## Searching crystals that contain cobalt for a set volume per atom

The task was to find, among 9 crystals that contain cobalt, one whose volume per atom was 8.81 Å³ within 0.20 Å³. Candidates were calculated one at a time with SevenNet-0 in SevenNet. The mean atomic mass was already known for each candidate and is listed below.

```
candidate      structure  mean atomic mass (u)
CoPd              P4/mmm                  82.7
CoNi2Ge6          I4/mmm                  68.0
TaCo2N3             C2/m                  56.8
Al3CoRh2           P-3m1                  57.6
TiMnCo4Pb2        P4/nmm                  94.1
Mg3CoSi2O8        Pmc2_1                  22.6
NbCo2        cubic Laves                  70.3
Ti3CoPd2Ge3         Amm2                  70.4
Fe2Co2Ni            C2/m                  57.6
```

The choice was guided by earlier results for crystals that contain cobalt: a higher mean atomic mass mostly went with a larger volume per atom.

1. For the first candidate, NbCo2, the volume per atom came out as 12.82 Å³.
2. Too high: the next choice was TaCo2N3, whose mean atomic mass was lower at 56.8 u. The result was 8.80 Å³.

It met the target of 8.81 Å³, so no further crystals were examined.